# A target electron affinity among films with (11-20) faces

Here are 14 films with (11-20) faces. We want one whose electron affinity comes to 3.5 eV, within 0.1 eV. Candidates are calculated one after another with LDA in VASP. Before these calculations, the structures had already been relaxed with PBEsol.

For each candidate, the band gap comes from earlier calculations. They are listed below.

| candidate | crystal structure | film | band gap (eV) |
|---|---|---|---|
| AgInTe2(11-20) | P3m1 | 4.6 Å | 1.60 |
| ScAl2InN4(11-20) | P3m1 | 5.0 Å | 1.16 |
| GeSn4Te5(11-20) | R-3m | 8.8 Å | 0.33 |
| Ge(11-20) | P6_3/mmc | 10.0 Å, H-capped | 1.02 |
| AlCuO2(11-20) | P6_3/mmc | 7.1 Å | 1.56 |
| GeSnPbC(11-20) | P3m1 | 4.0 Å | 0.42 |
| AsP(11-20) | R3m | 5.4 Å | 0.25 |
| GaSb(11-20) | wurtzite | 10.8 Å | 0.78 |
| AlInSbAs(11-20) | R3m | 8.6 Å | 0.85 |
| SiSnC2(11-20) | R3m | 10.0 Å | 0.38 |
| Al2AsP(11-20) | R3m | 9.9 Å | 0.78 |
| LiBiO3(11-20) | R-3c | 8.1 Å | 0.23 |
| SrAl2InSb(11-20) | P3m1 | 4.5 Å | 0.53 |
| Ga2SbAs(11-20) | R3m | 8.3 Å | 0.68 |

Among films with (11-20) faces, a larger band gap usually goes with a smaller electron affinity. The search uses this as a guide.

First up is GaSb(11-20), with a result of 4.1 eV. The result is too high. The next pick is Ge(11-20), with a larger band gap of 1.02 eV. It returns 3.6 eV. That result is close enough to the target of 3.5 eV. The search ends with this crystal.